Problem: at which pressure does the mean nearest-neighbour distance of ZnS (zinc blende) reach 2.282 Å, within 0.003 Å? Calculations with PBEsol in SIESTA 5.4.2 answer this. Only the following settings are available: 0, 2, 4 and 6 GPa.

Run one is made at 0 GPa and gives 2.334 Å.

Next step: 2 GPa, chosen because the value is too high and pressure usually brings the atoms closer together. This run gives 2.315 Å.

Next comes 6 GPa, the available setting nearest to 5.5 GPa, where a straight line through the last two runs reaches the target. It gives 2.282 Å.

This is within the tolerance, so the search ends here.

Each run mentioned above appears in the following table, in the order it was made.

| pressure (GPa) | mean nearest-neighbour distance (Å) |
|---|---|
| 0 | 2.334 |
| 2 | 2.315 |
| 6 | 2.282 |